The biaxial strain in the (001) plane at which the strain normal to the plane of Cu3Ag3Sn2 (Pmm2) attains 1.588 %, to within 0.300 %, is to be determined. For this purpose, calculations are carried out with PBEsol using VASP. The settings open to calculation are restricted to -2, -1, +1 and +2 %.

A value of -1.305 % results from the first run, at +1 %. Because the current result is too low and a crystal that is stretched in a plane usually gets thinner across it, the search proceeds to -2 %. The value found there is 2.903 %.

If the last two runs are joined by a straight line, the target is reached at about -1.1 %. The nearest setting that can be used is -1 %, where the value is 1.454 %. At -1 %, a value of 1.454 % is obtained, which meets the target. In all, three runs were required.